The question is at which strain along [001] under uniaxial stress the volume per atom of InAg9AuSn (P4mm) reaches 17.555 Å³, within 0.007 Å³. I answer it with PET-OMAD-S calculations in UPET. The set of settings I can compute is fixed to -2, -1, 0, +1 and +2 %, and no other setting can be checked.

I start at 0 %. The result is 17.523 Å³.

The last run left the value too low. Given that stretching a crystal usually gives it more volume, the next setting should be +1 %. With it I get 17.555 Å³. That meets the target of 17.555 Å³ within the tolerance, and the search ends after two runs.